The task: among 8 crystals of space group P3m1, find one with an elastic constant C11 of 64 GPa, within 3 GPa. Each candidate is calculated in turn with PET-OMAD-S in UPET.

We start from earlier calculations. They give the following mean nearest-neighbour distance for the candidates.

| candidate | mean nearest-neighbour distance (Å) |
|---|---|
| Mg2AsI | 2.6094 |
| Zn2CdTeSe2 | 2.4919 |
| TaVWC3 | 2.1357 |
| Mg2HgAsP | 2.6655 |
| Si3Sn5 | 2.5875 |
| In2AsP | 2.5721 |
| Ga2BSbAs2 | 2.2917 |
| Al2InAs2P | 2.4368 |

A rule from earlier results applies to crystals of space group P3m1. Those with a larger mean nearest-neighbour distance mostly have a lower elastic constant C11. So the mean nearest-neighbour distance guides the choice. The search begins with Al2InAs2P. It gives 118 GPa. Above target, so the search turns to a larger mean nearest-neighbour distance. In2AsP has 2.5721 Å and gives 96 GPa. Too high. We move to a larger mean nearest-neighbour distance and pick Mg2AsI (2.6094 Å). The result is 54 GPa. Draw a straight line through the last two results. It reaches the target near a mean nearest-neighbour distance of 2.6005 Å. The closest remaining candidate is Si3Sn5 (2.5875 Å), which gives 77 GPa. After four runs, no match has turned up. The guiding rule, together with these results, places the wanted mean nearest-neighbour distance between 2.5875 Å and 2.6094 Å. No candidate left to try lies inside that window. Of all the crystals computed, Mg2AsI came nearest, with 54 GPa.